Which of 14 crystals that contain tungsten has a mean nearest-neighbour distance of 2.8325 Å, within 0.0300 Å? We calculated the mean nearest-neighbour distance one candidate at a time with PET-OMat-S in UPET 0.3.1.

The mean atomic mass, already known for every candidate, is listed below.

```
candidate          mean atomic mass (u)
CoPtW6 (Pm-3)                     169.6
Au7W (Im-3m)                      195.3
TiVW2N2 (Imm2)                     82.4
AgIrWMo (Pmm2)                    145.0
Mg4WSiO8 (P3m1)                    31.2
Pt3W (I4/mmm)                     192.3
Nb3W4 (Cm)                        144.9
TaWSiC (Pmm2)                     101.2
Nb4W3 (R3m)                       131.9
W2Mo3N5 (P-6m2)                    72.6
IrWO4 (I4_1md)                     73.3
NbW2C3 (P-6m2)                     82.8
AlW2 (P4_2/mnm)                   131.6
Zr3RuW2Si3 (Amm2)                  91.9
```

The choice is guided by earlier results for crystals that contain tungsten, in which a higher mean atomic mass mostly came with a larger mean nearest-neighbour distance.

1. We started with CoPtW6, which gives 2.5403 Å.
2. This is too low, so we turned to a crystal with a higher mean atomic mass: Au7W, whose mean atomic mass is 195.3 u, gives 2.8495 Å.

The target, 2.8325 Å, is thus matched within the tolerance, and the search ends with this crystal after two runs.